### Search for a target quasiparticle mass enhancement in a set of crystals of two elements

Among 15 crystals of two elements, a crystal with a quasiparticle mass enhancement of 1.05, within 0.04, is sought. The candidates are calculated individually with PBEsol+DMFT in w2dynamics. All calculations start from geometries previously relaxed with r2SCAN+rVV10. The calculations assume a paramagnet at 600 K.

The maximum instantaneous d-shell moment of each candidate is known from earlier calculations and is listed below.

| candidate | structure | max. instantaneous moment of a d shell (μB) |
|---|---|---|
| VS2 | R-3m | 1.82 |
| VS2 | P6_3/mmc | 1.80 |
| MoSe2 | CdI2 type | 1.80 |
| NiO2 | I4_1/amd | 1.26 |
| VTe2 | P6_3mc | 2.15 |
| NiSe2 | Pa-3 | 1.08 |
| VTe2 | P6_3/mmc | 2.02 |
| TiTe2 | P6_3mc | 1.54 |
| VSe2 | P6_3/mmc | 1.87 |
| MoS2 | R-3m | 1.76 |
| NiSe2 | P6_3/mmc | 1.06 |
| MoTe2 | CdI2 type | 1.84 |
| NiSe2 | CdI2 type | 1.08 |
| VTe2 | CdI2 type | 2.18 |
| RuSe4 | C2/m | 1.37 |

The selection is guided by a trend seen in earlier results for crystals of two elements: those with a larger maximum instantaneous d-shell moment tend to have a larger quasiparticle mass enhancement. For the first candidate, MoSe2, the quasiparticle mass enhancement comes out as 1.12. Since the value exceeds the target, the next candidate has a smaller maximum instantaneous d-shell moment. This is MoS2 (1.76 μB), which yields 1.08. Since the value is sufficiently close to the target of 1.05, this is the crystal that was being looked for. The search required two runs.